### The share of Pb replaced by Sb required for a chosen lattice parameter a in MnCo2Pb (Heusler)

Question: at which share of Pb replaced by Sb does the lattice parameter a of MnCo2Pb (Heusler) reach 6.0845 Å, within 0.0050 Å? We answer it with calculations using r2SCAN in VASP. The available settings are 0, 25, 50, 75 and 100 %. There are no runs at any other setting.

We start at 100 %. That gives 5.9755 Å. Too low at an extreme setting means the search can only move one way. The next run uses 75 % and returns 5.9944 Å. Right direction, too short a step. So we go on to 50 %, which gives 6.0185 Å. Same direction, one step further: 25 %, with 6.0471 Å. The last step helped but fell short, so 0 % next. It gives 6.0823 Å. That is within the tolerance, so the search stops here.